Using HSE06 in the unnamed plane-wave code, the band gap of 9 crystals that contain nitrogen is calculated one candidate at a time until one lies within 0.100 eV of 1.158 eV. Before these calculations, all structures had been relaxed with PBE.

The table below gives the known mean atomic mass of every candidate.

```
candidate,structure,mean atomic mass (u)
ScAlN2,P3m1,24.99
YSc2Al2InN6,P1,35.97
YGa2N3,Immm,45.06
HfTaCN,Pmm2,96.36
TiPbN2,P-6m2,70.77
YScN2,C2,40.47
Sc4GaN5,C2/m,31.96
GaInN2,P4/nmm,53.14
ScInN2,R-3m,46.95
```

Among crystals that contain nitrogen, a higher mean atomic mass has mostly gone with a smaller band gap in earlier results, and the search uses this as a guide.

For the first candidate, YSc2Al2InN6, the band gap comes out as 3.535 eV. This lies above the target. With its higher mean atomic mass of 70.77 u, TiPbN2 is calculated next and gives 0.000 eV. A straight line through the last two results puts the target at a mean atomic mass of about 59.37 u. Of the remaining candidates, GaInN2 comes nearest (53.14 u) and gives 1.452 eV. For the target of 1.158 eV, the computed values and the search rule place the required mean atomic mass between 53.14 u and 70.77 u. No remaining candidate has mean atomic mass in this range, so the search was stopped after three runs. The nearest value obtained was 1.452 eV, for GaInN2.